Among 9 crystals that contain selenium, the aim was to find one with a maximum zone-centre phonon frequency without LO shift of 173.76 cm⁻¹, within 9.00 cm⁻¹. Each candidate was calculated separately with PET-MAD-S 1.6 in UPET 0.3.1. For each candidate, the bulk modulus was known from earlier calculations. The values were as follows.

```
candidate     structure  bulk modulus (GPa)
TiZnCu2Se2S2       Fmm2                  75
AlCuSeS             R3m                  60
Pb4TeSeS2          P2/m                  48
MgCd3Se2S2           Cm                  54
Cd3Hg2SeS4          R3m                  56
ZnHgSeS             R3m                  57
Cd4Hg3Te6Se         R3m                  39
MgCu2SeS2         I-4m2                  72
Pb3SeS2           P-3m1                  53
```

Among crystals that contain selenium, a higher bulk modulus had mostly come with a higher maximum zone-centre phonon frequency without LO shift in earlier results, so this trend was followed when picking candidates. The first candidate was AlCuSeS, with a calculated maximum zone-centre phonon frequency without LO shift of 519.70 cm⁻¹. This was too high, so a crystal with a lower bulk modulus was chosen next: Cd4Hg3Te6Se, whose bulk modulus was 39 GPa. It gave 175.17 cm⁻¹. This identified the crystal that had been sought, so no more candidates were checked.